The question here is which of 11 point defects in crystals that contain tantalum has a change in volume per atom of 0.76 %, within 0.06 %. We calculate the change in volume per atom one candidate at a time, with PET-MAD-S 1.6 in UPET. Earlier calculations give the distance to the site's neighbours of all candidates, collected in the following table.

```
candidate    crystal structure                      defect  mean distance to neighbours (Å)
Ta2NbC3                   Immm  Ti-doped, cell of 30 atoms                             2.21
Ta2NbN3                    P-6   W-doped, cell of 36 atoms                             2.00
Ta2NbIr                Heusler  Hf-doped, cell of 32 atoms                             2.83
TaC                  rock salt                     3.7% Al                             2.18
Ta3Sn                    Pm-3n                    8.33% Hf                             3.10
TiTaNb2N4                 P3m1  Zr-doped, cell of 32 atoms                             2.23
TaNbW2                    P2/m                    12.5% Zr                             2.84
BaTaS3                P6_3/mmc                    16.7% Nb                             2.50
Ba2ZrTaO6                Fm-3m  Sc-doped, cell of 40 atoms                             2.13
Ta2Si                   I4/mcm                    6.25% As                             2.64
Ti2TaNi6Pt3               Pmm2                    8.33% Cu                             2.66
```

In earlier results for point defects in crystals that contain tantalum, the change in volume per atom was mostly larger where the distance to the site's neighbours was larger. We use that to pick the next candidate. The first candidate is Ta3Sn with 8.33% Hf, and its change in volume per atom comes out at 1.38 %. We need to come down, so we try Hf-doped Ta2NbIr, whose distance to the site's neighbours of 2.83 Å is smaller. The calculation gives 0.42 %. Drawing a straight line through the two latest results, we expect the target near a distance to the site's neighbours of 2.93 Å. The closest remaining candidate is TaNbW2 with 12.5% Zr (2.84 Å), which gives 0.58 %. The search ends here without a match. Based on the results so far and the rule that guided the search, the wanted crystal should have a distance to the site's neighbours between 2.84 Å and 3.10 Å, but none of the untried candidates falls in that range. The closest result came from TaNbW2 with 12.5% Zr, at 0.58 %.